We want a crystal with a substitution energy of 8.4 eV, give or take 0.2 eV, from a set of 16 antimony-doped crystals. Each candidate gets its own PBEsol calculation in VASP 6.6.1.

We have the change in volume per atom for all candidates from earlier calculations. They are listed here.

<table>
<tr><th>candidate</th><th>crystal structure</th><th>defect</th><th>change in volume (%)</th></tr>
<tr><td>Na3Bi</td><td>Fm-3m</td><td>Sb-doped, cell of 32 atoms</td><td>-0.65</td></tr>
<tr><td>MgO</td><td>rock salt</td><td>Sb-doped, cell of 32 atoms</td><td>6.65</td></tr>
<tr><td>NbCu3Se4</td><td>P-42m</td><td>Sb-doped, −3% biaxial strain in the (001) plane, cell of 32 atoms</td><td>0.01</td></tr>
<tr><td>SrSi2</td><td>P4_332</td><td>Sb-doped, cell of 24 atoms</td><td>3.22</td></tr>
<tr><td>SiGe4SnN8</td><td>C2/m</td><td>Sb-doped, cell of 28 atoms</td><td>3.67</td></tr>
<tr><td>HfSiC2</td><td>P6_3mc</td><td>Sb-doped, +0.8% biaxial strain in the (0001) plane, cell of 32 atoms</td><td>1.75</td></tr>
<tr><td>GaAs</td><td>zinc blende</td><td>Sb-doped, cell of 32 atoms</td><td>1.51</td></tr>
<tr><td>TaSi3Ge2C2</td><td>Cm</td><td>Sb-doped, cell of 24 atoms</td><td>4.95</td></tr>
<tr><td>Hf2SnC</td><td>P6_3/mmc</td><td>Sb-doped, cell of 32 atoms</td><td>-0.05</td></tr>
<tr><td>Au5Sn</td><td>R32</td><td>Sb-doped, cell of 24 atoms</td><td>0.33</td></tr>
<tr><td>Si2GeSn</td><td>R3m</td><td>Sb-doped, cell of 28 atoms</td><td>-0.08</td></tr>
<tr><td>CsAuTe</td><td>Pmma</td><td>Sb-doped, −2.4% biaxial strain in the (001) plane, cell of 24 atoms</td><td>0.38</td></tr>
<tr><td>Ge3Sn3N8</td><td>C2</td><td>Sb-doped, cell of 28 atoms</td><td>3.57</td></tr>
<tr><td>NaPt2Se3</td><td>P6_3mc</td><td>Sb-doped, cell of 24 atoms</td><td>0.81</td></tr>
<tr><td>LaS2</td><td>P2_1/c</td><td>Sb-doped, cell of 24 atoms</td><td>2.83</td></tr>
<tr><td>Ba2TiSnO6</td><td>Fm-3m</td><td>Sb-doped, cell of 40 atoms</td><td>2.47</td></tr>
</table>

We can use a trend seen before in antimony-doped crystals: a larger change in volume per atom mostly comes with a higher substitution energy. It points to the next candidate.

We start with Sb-doped SiGe4SnN8 and get 2.3 eV. The result is too low. We move to Sb-doped MgO, whose change in volume per atom is larger at 6.65 %, and get 8.5 eV. That fits the target of 8.4 eV. The crystal is found after two runs.